We want the strain along [1-100] under uniaxial stress at which MoSe2 (P6_3/mmc) has a minimum direct gap of 2.76 eV, with a tolerance of 0.01 eV. Each run is a PBEsol0 calculation in PySCF. The crystal structures were relaxed beforehand with a different method, PBE+D3(BJ). For this question, the set of allowed settings is fixed: -2.25, -1.5, -0.75 and 0 %.

Starting at 0 %, the calculation gives 2.73 eV. The result of the first run, made at the edge of the range of settings, was below the target. This leaves settings on one side only. Of these, -0.75 % is run next, with the result 2.76 eV. This lies within the tolerance around the target, and the search is complete after two runs.